Calculations with PBEsol in Quantum ESPRESSO, one candidate at a time, should find which of 15 crystals of the Cu3Au type that contain gold has a transverse speed of sound of 2.9 km/s within 0.1 km/s. We start from the mean atomic mass of each candidate, which the table gives:

| candidate | mean atomic mass (u) |
|---|---|
| AuRh3 | 126 |
| Au3Pd | 174 |
| GaAu3 | 165 |
| ZnAu3 | 164 |
| Ag3Au | 130 |
| Zn3Au | 98 |
| MgAu3 | 154 |
| NiAu3 | 162 |
| Au3Rh | 173 |
| Co3Au | 93 |
| Au3Pt | 196 |
| InAu3 | 176 |
| CdAu3 | 176 |
| Au3Pb | 200 |
| AlAu3 | 154 |

The choice follows a trend from earlier results for crystals of the Cu3Au type that contain gold: those with a higher mean atomic mass mostly have a lower transverse speed of sound.

We begin with Zn3Au and obtain 1.5 km/s.

A lower mean atomic mass should raise the value, so we try Co3Au (93 u) and find 2.9 km/s.

So the search ends here, with the crystal it looks for.